### Biaxial strain in the (111) plane as a control parameter for the minimum direct gap of Ba2ZrPbO6 (Fm-3m)

At which biaxial strain in the (111) plane does the minimum direct gap of Ba2ZrPbO6 (Fm-3m) reach 2.254 eV, within 0.030 eV? This section answers the question with PBEsol calculations in Quantum ESPRESSO 7.5. Calculations are available only at -2, -1, 0, +1 and +2 %.

The first run, at −1 %, gives 2.512 eV. A value above the target after one run leaves the direction open, so the next run is placed at 0 %. The result is 2.394 eV. A straight line through the last two runs reaches the target at about +1.2 %. The nearest available setting is +1 %, which gives 2.261 eV. This lies within the tolerance, and the search ends after three runs.